Screening crystals that contain hafnium for a target volume per atom

Here is how I searched 10 crystals that contain hafnium for a volume per atom of 14.9 Å³, within 0.3 Å³. The runs used SevenNet-0 in SevenNet 0.13.0, one candidate at a time.

The mean atomic mass is already known for every candidate. Here it is:

```json
[
  {"candidate": "ZrHfPb2O6 (Pmm2)", "mean atomic mass (u)": 78.0},
  {"candidate": "Hf2SiC (Imm2)", "mean atomic mass (u)": 99.3},
  {"candidate": "ZrHf2NbO8 (Pmm2)", "mean atomic mass (u)": 55.8},
  {"candidate": "HfNi (Cmcm)", "mean atomic mass (u)": 118.6},
  {"candidate": "HfSi2GeO8 (Immm)", "mean atomic mass (u)": 36.3},
  {"candidate": "LiHf5 (P-62m)", "mean atomic mass (u)": 149.9},
  {"candidate": "HfSi3CN3 (P4mm)", "mean atomic mass (u)": 39.6},
  {"candidate": "HfB2O5 (P2_1/c)", "mean atomic mass (u)": 35.0},
  {"candidate": "Mg2HfTiO6 (I4mm)", "mean atomic mass (u)": 37.1},
  {"candidate": "HfVCo2Si2 (Pmc2_1)", "mean atomic mass (u)": 67.2}
]
```

Among crystals that contain hafnium, a higher mean atomic mass mostly goes with a larger volume per atom. That guides the choice here.

HfVCo2Si2 came first, with a result of 13.3 Å³. The result was below the target. So I went to a higher mean atomic mass and chose ZrHfPb2O6 (78.0 u). That gave 14.9 Å³. This one fits, so I stopped here.